### Locating a wanted substitution energy among point defects in crystals that contain tungsten

Calculations with PET-OMat-S in UPET 0.3.1 search 13 point defects in crystals that contain tungsten for a substitution energy of 0.859 eV, within 0.060 eV, one candidate at a time.

Previous calculations fix the change in volume per atom of every candidate. The table below gathers these results.

\begin{tabular}{lrrr}
\hline
candidate & crystal structure & defect & change in volume (\%) \\
\hline
Al5W & P6\_322 & Ga-doped, cell of 36 atoms & 0.1 \\
W4Si7Ge & Amm2 & Ga-doped, cell of 24 atoms & 0.8 \\
W3MoSi8 & C2/m & Ga-doped, cell of 36 atoms & 0.5 \\
Nb4WCN4 & P3m1 & P-doped, cell of 40 atoms & 2.4 \\
Co3W & P6\_3/mmc & Zn-doped, cell of 24 atoms & 1.4 \\
Al5CuWMo & P4/mmm & Cr-doped, cell of 32 atoms & -0.5 \\
W2MoSi4Ge2 & Cm & Sb-doped, cell of 27 atoms & 2.0 \\
TiAl6W & C2/m & Ge-doped, cell of 24 atoms & 0.1 \\
NbCrW2P2 & P4mm & Hf-doped, cell of 24 atoms & 1.0 \\
Ta2W2Si7Ge & Cm & Al-doped, cell of 48 atoms & 0.0 \\
TaWMo2N4 & P-6m2 & Mn-doped, cell of 32 atoms & -0.3 \\
TaWSi2C4 & P3m1 & N-doped, cell of 32 atoms & -0.8 \\
NbWSi3Ge & Pm & Ga-doped, cell of 24 atoms & 0.8 \\
\hline
\end{tabular}

Earlier results indicate that, within point defects in crystals that contain tungsten, the substitution energy is mostly higher where the change in volume per atom is larger. This trend guides the selection.

1. The first candidate is Sb-doped W2MoSi4Ge2, and its substitution energy is 1.482 eV.
2. Too high, so we pick a crystal with a smaller change in volume per atom. The choice is Zn-doped Co3W, at 1.4 %, which gives 0.899 eV.

The search therefore ends with this crystal, after two runs.